# A target minimum optical phonon frequency among crystals that contain cadmium

Here the question is which of 12 crystals that contain cadmium has a minimum optical phonon frequency of 43 cm⁻¹, within 4 cm⁻¹. To answer it, I calculate the minimum optical phonon frequency with r2SCAN in the unnamed plane-wave code, one crystal at a time.

The following table lists the volume per atom for every candidate, as known from earlier calculations.

| candidate | volume per atom (Å³) |
|---|---|
| Cd3Te2S (P3m1) | 31.8 |
| Mg2ZnCdO4 (P4/mmm) | 10.6 |
| Zn2CdHg2Te5 (Imm2) | 32.6 |
| CdHgTeS (R3m) | 30.5 |
| Mg2Zn2CdSe5 (I-4m2) | 25.3 |
| Zn2Cd2Te3Se (P3m1) | 30.3 |
| Zn2CdSeS2 (Cmc2_1) | 22.3 |
| Cd2Si (antifluorite) | 22.1 |
| CdGeO3 (R-3) | 11.3 |
| SrCd2Sb2 (P-3m1) | 30.8 |
| CdAu (NiAs type) | 22.2 |
| CdPb5S6 (C2/m) | 25.6 |

Within crystals that contain cadmium, the earlier data show that a larger volume per atom usually means a lower minimum optical phonon frequency. This guides which crystal I look at next.

For Cd2Si, the first crystal I calculate, the result is 101 cm⁻¹.

Since the value is too high, I choose a crystal with a larger volume per atom, namely Zn2CdHg2Te5 at 32.6 Å³. Its result is 15 cm⁻¹.

A straight line through the last two results puts the target at a volume per atom of about 29.2 Å³. Of the crystals left, Zn2Cd2Te3Se comes nearest, with 30.3 Å³, and it gives 24 cm⁻¹.

If I draw a straight line through the last two results, the target falls at a volume per atom of about 25.4 Å³. The closest remaining candidate is Mg2Zn2CdSe5, at 25.3 Å³, and it yields 42 cm⁻¹.

This candidate is the one I wanted, found after four runs.